At which strain along [11-20] under uniaxial stress does the volume per atom of AlInP2 (R3m) reach 23.924 Å³, within 0.010 Å³? Calculations with GFN1-xTB in tblite are used to find out. Results can be obtained at 0, +0.75, +1.5 and +2.25 %, but not at intermediate settings.

Run one is made at 0 % and gives 23.790 Å³. The value so far is too low. Since stretching a crystal usually gives it more volume, the next setting is +1.5 %. It gives 23.929 Å³. This is within the tolerance, and the search ends.